**The band gap of crystals of space group R-3 and the search for a match**

Which of 15 crystals of space group R-3 has a band gap of 4.22 eV, within 0.20 eV? We calculate the band gap for one candidate at a time, with PBEsol in CP2K 2026.2. Earlier calculations give the volume per atom of each candidate. The table lists them.

| candidate | volume per atom (Å³) |
|---|---|
| ScInO3 | 13.21 |
| TeSeO6 | 11.04 |
| Li2MoGeSe6 | 20.08 |
| TaPb2BiO6 | 15.26 |
| La2YAlO6 | 13.04 |
| CaMgC2O6 | 10.87 |
| Sc2O3 | 12.18 |
| La3Co2 | 24.11 |
| TaSn2BiO6 | 14.85 |
| ScAlO3 | 9.81 |
| La2ScAlO6 | 12.03 |
| GaInO3 | 11.39 |
| MgHfO3 | 11.46 |
| CaZnC2O6 | 10.81 |
| ScGaO3 | 10.71 |

For crystals of space group R-3, earlier results point one way. When the volume per atom is larger, the band gap is mostly smaller. That helps decide which candidate to try.

The search begins with ScAlO3. The calculation gives 4.60 eV.

The result is above the target. We turn to a crystal with a larger volume per atom: ScGaO3, at 10.71 Å³. Its result is 4.26 eV.

ScGaO3 meets the target of 4.22 eV, with 4.26 eV. The search took two runs.